Among 11 crystals of the Cu3Au type, the aim is one with a Fermi velocity of 1.711 ×10⁵ m/s, give or take 0.400 ×10⁵ m/s. The Fermi velocity is calculated with PBE in GPAW for one candidate after another. The structures themselves come from an earlier relaxation with PBEsol. Known values of mean atomic mass for all candidates are collected below.

| candidate | mean atomic mass (u) |
|---|---|
| Ni3Si | 51.04 |
| PtRu3 | 124.57 |
| Cd3Pd | 110.91 |
| FeNi3 | 57.98 |
| PtW3 | 186.65 |
| InAg3 | 109.61 |
| Fe3Pt | 90.65 |
| LaPd3 | 114.54 |
| Ni3Pt | 92.79 |
| AlCo3 | 50.95 |
| Co3Ir | 92.25 |

Previous results offer a hint for crystals of the Cu3Au type: where the mean atomic mass is higher, the Fermi velocity is mostly higher too.

The first candidate is Co3Ir, and its Fermi velocity comes out as 2.957 ×10⁵ m/s. Above the target, then. Next in line is FeNi3, chosen for its lower mean atomic mass of 57.98 u, and it gives 3.008 ×10⁵ m/s. That result for FeNi3 does not fit the rule of thumb, showing that more than mean atomic mass is at play. More candidates remain to be tried. Since the value is above the target, AlCo3 follows, its mean atomic mass of 50.95 u being lower. It returns 1.607 ×10⁵ m/s. That matches the target of 1.711 ×10⁵ m/s, so this crystal is the one sought.